PBE calculations in VASP 6.6.1 are used to identify, among 12 crystals with the hcp structure, a crystal whose maximum zone-centre phonon frequency without LO shift equals 186.39 cm⁻¹ within 6.00 cm⁻¹. One candidate is calculated at a time.

Values of the mean nearest-neighbour distance from earlier calculations are given below for all candidates.

```
candidate  mean nearest-neighbour distance (Å)
Lu                                        3.40
Ru                                        2.66
Sn                                        3.36
Co                                        2.47
Nb                                        2.86
Sm                                        3.77
Ta                                        2.90
W                                         2.78
Pt                                        2.76
Au                                        2.92
Ti                                        2.87
Ir                                        2.74
```

Candidates are selected on the basis that, for crystals with the hcp structure, earlier results mostly link a larger mean nearest-neighbour distance with a lower maximum zone-centre phonon frequency without LO shift. Calculation of the first candidate, W, gives 211.26 cm⁻¹. The result lies above the target, and the next candidate is therefore Au, whose mean nearest-neighbour distance is larger at 2.92 Å. A value of 131.58 cm⁻¹ is obtained. From a straight line through the two most recent results, a mean nearest-neighbour distance of about 2.82 Å is expected to meet the target. Nb (2.86 Å) comes closest among those left and gives 238.37 cm⁻¹. The value exceeds the target, so a candidate with a larger mean nearest-neighbour distance is chosen. For Ta (2.90 Å), 184.62 cm⁻¹ is obtained. This result is within the tolerance, so this crystal was identified as the one sought.